The pressure at which YAlO3 (P3m1) attains a given minimum optical phonon frequency

Which pressure brings the minimum optical phonon frequency of YAlO3 (P3m1) to 152.90 cm⁻¹, within 0.60 cm⁻¹, was established by successive vdW-DF-cx calculations with SIESTA. Only the settings 0, 2, 4 and 6 GPa can be examined, as the runs are restricted to these values.

At 0 GPa, the initial run yields 149.86 cm⁻¹.

With the first run placed at one end of the range of settings and its result too low, the remaining candidates all lay on one side, and the following run, at 4 GPa, gave 159.05 cm⁻¹.

A straight line through the last two results reaches the target at about 1.3 GPa. The nearest available setting is 2 GPa, which gives 152.52 cm⁻¹.

This lies within the tolerance, and the search ended there.